The question here is which of 13 crystals that contain lithium has a density of 4.736 g/cm³, within 0.200 g/cm³. The density is calculated for one candidate at a time with PBE in VASP 6.6.1.

Listed below is the mean atomic mass of each candidate, which is already known.

```
candidate,structure,mean atomic mass (u)
KLiSO4,P6_3,20.3
NaLiICl,R3m,48.1
BaLi2Se2,I4/mmm,61.8
Li2AgBr3,C2/m,60.2
LiCr2InF8,I422,31.5
Li2ICl,R-3m,44.1
Li2AlPb,P4/mmm,62.0
LiFe3Co3Ge4,R3m,58.3
CaLiMg2,P4/mmm,23.9
Li2LuIn,Heusler,75.9
LiCr4AlS8,F-43m,35.6
CaLi2PbO4,I-42m,40.6
Li2ZnCdAs2,P-4m2,56.9
```

The choice of the next candidate draws on earlier results for crystals that contain lithium: there, a higher mean atomic mass mostly accompanies a higher density.

A first calculation for LiFe3Co3Ge4 yields 7.688 g/cm³. Since the value is too high, a crystal with a lower mean atomic mass is chosen next. This is LiCr2InF8, with 31.5 u, and it gives 4.291 g/cm³. Drawing a straight line through the last two results places the target near a mean atomic mass of 35.0 u. The closest remaining candidate is LiCr4AlS8, with 35.6 u, which yields 3.272 g/cm³. With LiCr4AlS8, the result departs from the target rather than approaching it, so mean atomic mass does not account for everything. The search proceeds. Next comes NaLiICl, chosen for its higher mean atomic mass of 48.1 u because the last result was too low, and it yields 3.132 g/cm³. The result for NaLiICl moved away from the target, against the rule of thumb, so mean atomic mass is not all that counts. The search continues. With the value too low, Li2ZnCdAs2 follows, having a higher mean atomic mass of 56.9 u. It gives 4.859 g/cm³. Since the result is close enough to the target of 4.736 g/cm³, this is the crystal sought, found after five runs.